### Search over biaxial strain in its plane for the wanted electron affinity of GaSe (single layer)

For GaSe (single layer), we are looking for the biaxial strain in its plane that gives an electron affinity of 3.74 eV within 0.03 eV. Each run is a PBEsol calculation in VASP. Runs are only possible at -2, -1, 0, +1 and +2 %.

First up is the run at -2 %, which gives 3.45 eV. A value that is too low from the very end of the range narrows things down to one side. Our next run therefore used -1 %, and it returned 3.56 eV. Following a straight line through the last two runs, the target should be near +0.6 %. At +1 %, the nearest setting available, we get 3.93 eV. A linear estimate from the last two runs points to about 0.0 %. The nearest available setting is 0 %, and it gives 3.74 eV. We are now within the tolerance of the target, so no further runs are needed. In total the search took four runs.